Among 8 crystals that contain iridium, one with a degree of spin polarisation near the Fermi level of 101 % ± 3 % is to be found. LAK calculations in VASP 6.6.1 are made for one candidate at a time. Prior to these calculations, the structures were relaxed with PBEsol.

Known values of mean atomic mass for all candidates are given in the following table.

```
candidate   structure  mean atomic mass (u)
SrCaScIrO6      F-43m                 46.09
Sr2Ir2O5       P4/mmm                 71.07
IrRu             Cmmm                146.64
Ir2Pb2O5       P4/mmm                 97.65
TiAlCoIr         Pmmm                 81.50
Co3Ir            R-3m                 92.25
CoIrRu2         P-6m2                113.32
Co2NiIr          P3m1                 92.19
```

Earlier results for crystals that contain iridium show that those with a higher mean atomic mass mostly have a lower degree of spin polarisation near the Fermi level. This was used to guide the choice of candidates. The first candidate is Co3Ir, for which 67 % is obtained. The value lies below the target, and a candidate with a lower mean atomic mass is taken: Sr2Ir2O5 (71.07 u), which gives 78 %. Since the value is too low, a lower mean atomic mass is looked for. SrCaScIrO6 (46.09 u) is chosen and gives 100 %. This crystal matches the target of 101 % within the tolerance and is taken as the result of the search.